Sought: the biaxial strain in the (0001) plane that gives ZnBe5Cd3Hg3S12 (P31m) a band gap of 1.484 eV ± 0.030 eV. Method: GLLB-SC. Program: GPAW. Structures: relaxed with r2SCAN prior to the calculations reported here. Calculations are available only at -4.5, -3, -1.5 and 0 %.

An initial calculation at 0 % gives 1.849 eV.
The value from the first run, taken at the outermost setting, was too high. This left one side of the range open, and -1.5 % was tried next, with the result 1.683 eV.
A straight line through the last two results puts the target near -3.3 %. At -3 %, the nearest setting available, the value is 1.468 eV.
This satisfies the tolerance for the target value 1.484 eV, and the search ends after three runs.

Below, each run described above appears in the order it was made.

| strain (%) | band gap (eV) |
|---|---|
| 0 | 1.849 |
| -1.5 | 1.683 |
| -3 | 1.468 |